Runs with MACE-MPA-0+D3(BJ) in MACE 0.3.16 determine at which pressure the lattice parameter a of BaIBr (half-Heusler) equals 7.47 Å, within 0.03 Å. Only the settings 0, 2, 4 and 8 GPa are available for runs.

A first run at 0 GPa returns 7.98 Å. The current result is too high, and pressure usually shortens the lattice parameters. The next run therefore uses 2 GPa and yields 7.81 Å. The direction is right, the step too small. A run further on, at 4 GPa, yields 7.68 Å. A straight line through the two latest results meets the target near 7.2 GPa, so the next run uses 8 GPa and returns 7.48 Å. This value falls within the tolerance, and the search concludes.